Finding the strain along [111] under uniaxial stress that gives SrTiO3 (cubic perovskite) a chosen volume per atom

Let me now determine at which strain along [111] under uniaxial stress the volume per atom of SrTiO3 (cubic perovskite) equals 11.859 Å³ to within 0.020 Å³. I calculate it with rigid-ion Morse, running LAMMPS 22 Jul 2025. My calculations are limited to the following settings: -4.5, -3, -1.5 and 0 %.

To start, I take 0 % and get 12.072 Å³. The current result is too high. I use the fact that stretching a crystal usually gives it more volume, so −1.5 % is the natural next step. It gives 11.966 Å³.

A straight line through the last two runs reaches the target at about −3.0 %. The nearest setting available is −3 %, which gives 11.864 Å³. That meets the target 11.859 Å³ within the tolerance, and I stop.

The next table gathers the runs described so far, listed in the order I ran them.

```
strain (%),volume per atom (Å³)
0,12.072
-1.5,11.966
-3,11.864
```